Among 9 crystals of four elements, a crystal is sought whose effective electron mass equals 0.32 mₑ to within 0.02 mₑ. Candidates are calculated one after the other with LDA in SIESTA. Prior to these calculations, all structures were relaxed with PBEsol. For each candidate, the minimum direct gap has been obtained in earlier calculations. These values are as follows.

| candidate | structure | minimum direct gap (eV) |
|---|---|---|
| Sr2ZrHfO6 | I4/m | 3.83 |
| Cs2Sn2BrCl5 | Cmmm | 0.46 |
| AlGa2In2P5 | R3m | 0.87 |
| Al2GaIn2As5 | Cm | 0.55 |
| ZrHfPb2O6 | P4mm | 2.35 |
| Si2GeSnO8 | Cmm2 | 2.19 |
| Mg6Zn2Te7Se | Imm2 | 0.42 |
| Zn2Pb3Se2S3 | R3m | 1.00 |
| SrHf2SnO6 | P4/mmm | 2.82 |

The choice is guided by earlier results for crystals of four elements, in which those with a larger minimum direct gap mostly also have a larger effective electron mass.

The first candidate is SrHf2SnO6, whose effective electron mass comes out as 0.63 mₑ. With the value too high, AlGa2In2P5 is chosen next for its smaller minimum direct gap of 0.87 eV. Its result is 0.10 mₑ. Since the value is too low, a candidate with a larger minimum direct gap follows, namely Si2GeSnO8 with 2.19 eV. The calculation gives 0.31 mₑ. Having reached the target after three runs, the search ends with this crystal.